# Biaxial strain in the (010) plane required for a given mean nearest-neighbour distance of TiSe5 (Cmcm)

The objective is a mean nearest-neighbour distance of 2.5226 Å for TiSe5 (Cmcm), to within 0.0008 Å, by adjusting the biaxial strain in the (010) plane. Each run is a rev-vdW-DF2 calculation in VASP 6.6.1. Calculations are available only at the following settings: -1.2, 0, +1.2 and +2.4 %.

The search begins at +2.4 %, which gives 2.5324 Å.

At this stage the result is too high. It is known that stretching a crystal usually moves its atoms apart. The search therefore moves to +1.2 %, where the value is 2.5272 Å.

From a straight line through the previous two points, the target should be reached at roughly +0.1 %. The next run, at 0 %, gives 2.5221 Å.

This meets the tolerance, and the search is complete after three runs.

For reference, the complete set of runs is tabulated below in the sequence in which they were carried out.

```
strain (%)  mean nearest-neighbour distance (Å)
2.4                                      2.5324
1.2                                      2.5272
0                                        2.5221
```